# Screening crystals of four elements for a target formation energy

Using PBE in VASP, we look for a crystal with a formation energy of −0.77 eV/atom, within 0.05 eV/atom, among 8 crystals of four elements. The candidates are calculated one by one.

For each candidate, the mean nearest-neighbour distance is known from earlier calculations, as shown in the table.

```json
[
  {"candidate": "LaTaFe4Si4", "structure": "C2/m", "mean nearest-neighbour distance (Å)": 2.37},
  {"candidate": "Al2Ga2GeO8", "structure": "Cm", "mean nearest-neighbour distance (Å)": 1.84},
  {"candidate": "Mg3PbTe2Se2", "structure": "Pm", "mean nearest-neighbour distance (Å)": 2.71},
  {"candidate": "Cd3Pb2TeSe4", "structure": "Cm", "mean nearest-neighbour distance (Å)": 2.75},
  {"candidate": "Rb8NbGaO8", "structure": "C2/m", "mean nearest-neighbour distance (Å)": 2.30},
  {"candidate": "YScCoNi", "structure": "Pmc2_1", "mean nearest-neighbour distance (Å)": 2.58},
  {"candidate": "LaNbSn2O6", "structure": "P4/mmm", "mean nearest-neighbour distance (Å)": 2.26},
  {"candidate": "Hf2TiVN4", "structure": "P2/m", "mean nearest-neighbour distance (Å)": 2.18}
]
```

To choose the next candidate, we use a trend seen in earlier results for crystals of four elements: those with a larger mean nearest-neighbour distance mostly have a higher formation energy. Our first run is for LaNbSn2O6, which gives −1.80 eV/atom. The value is too low, so we choose Mg3PbTe2Se2, which has a larger mean nearest-neighbour distance of 2.71 Å. The calculation gives −0.84 eV/atom. Drawing a straight line through the last two points, we expect the target at a mean nearest-neighbour distance of about 2.74 Å. We pick Cd3Pb2TeSe4, whose mean nearest-neighbour distance of 2.75 Å is nearest, and get −0.47 eV/atom. The search ends here without a hit. The rule that guided it, combined with what we computed, points to a mean nearest-neighbour distance somewhere from 2.71 Å to 2.75 Å. There is no untried candidate in that interval, so we stop. For the record, the closest result was the one for Mg3PbTe2Se2, at −0.84 eV/atom.